The workflow calculates the band gap of 9 crystals that contain selenium, one at a time. It stops when a result lies within 0.020 eV of 1.087 eV. The calculations use GLLB-SC in GPAW. r2SCAN+rVV10 was used for an earlier relaxation of the crystal structures.

For all candidates, the mean atomic mass is known in advance. It is listed in the following table.

| candidate | structure | mean atomic mass (u) |
|---|---|---|
| ScGe2SbSe5 | P3m1 | 78.54 |
| Ge2TeSe | Pmc2_1 | 87.96 |
| HfSn2Se3S3 | Cm | 83.22 |
| Mo4Te5Se3 | Cm | 104.89 |
| WMo3Se8 | Pmm2 | 91.95 |
| Ge2SeS | Pm | 64.07 |
| Sn4Se3S | Pm | 92.98 |
| GeSnSeS | Pm | 75.59 |
| Ge4Te3Se | Pmc2_1 | 94.04 |

The choice of candidates is guided by earlier results for crystals that contain selenium. In these, the band gap is mostly smaller when the mean atomic mass is higher.

The search starts with GeSnSeS. The result is 1.133 eV. The value exceeds the target. A crystal with a higher mean atomic mass is chosen next: ScGe2SbSe5, at 78.54 u. It gives 1.081 eV. The target of 1.087 eV is met by this crystal. The search stops after two runs.